We seek the biaxial strain in the (0001) plane that brings the density of Sc2GaInO6 (R3) to 5.19 g/cm³. The tolerance is 0.01 g/cm³. Calculations use PW91 in VASP. Calculations are available only at 0, +0.5, +1 and +1.5 %.

We start at 0 %. This gives 5.22 g/cm³. Because stretching a crystal usually lowers its density, a result that is too high points to +0.5 %. That setting gives 5.19 g/cm³. This is within the tolerance of the target, so the search stops.